**Searching crystals that contain arsenic for a target density**

Which of 13 crystals that contain arsenic has a density of 3.265 g/cm³, within 0.100 g/cm³? The density is calculated with PBE in VASP 6.6.1 for one candidate at a time. For every candidate the mean atomic mass is already known, as listed below.

| candidate | mean atomic mass (u) |
|---|---|
| Al2BSb2As (P3m1) | 63.87 |
| Al2GaIn4As7 (R3m) | 79.10 |
| Al3B3Bi2SbAs3 (Cm) | 73.16 |
| Li2Pt4BiAsO8 (P4mm) | 75.38 |
| InAgAsCl (I2_12_12_1) | 83.27 |
| Al4Sb2AsP (Pmm2) | 57.17 |
| In4Sb2AsP (P1) | 101.09 |
| Cs2BiAsO4 (C2) | 76.71 |
| Al4As3P (Cc) | 45.46 |
| ZrCoAs (P4/nmm) | 75.03 |
| Ga3AlAs4 (Amm2) | 66.98 |
| Si3As4 (P6_3/m) | 54.85 |
| Al2GaInAsP3 (Pmm2) | 50.79 |

The choice is guided by earlier results for crystals that contain arsenic: in these, a higher mean atomic mass mostly comes with a higher density. The first candidate is Li2Pt4BiAsO8, and its density comes out as 9.484 g/cm³. With the result above the target, Al2GaInAsP3 is chosen for its lower mean atomic mass of 50.79 u. It gives 3.699 g/cm³. A straight line through the last two results puts the target at a mean atomic mass of about 48.95 u. Of those left, Al4As3P comes nearest (45.46 u), and it gives 3.306 g/cm³. Since this is within the tolerance of the target value, this crystal is the one that was looked for, found after three runs.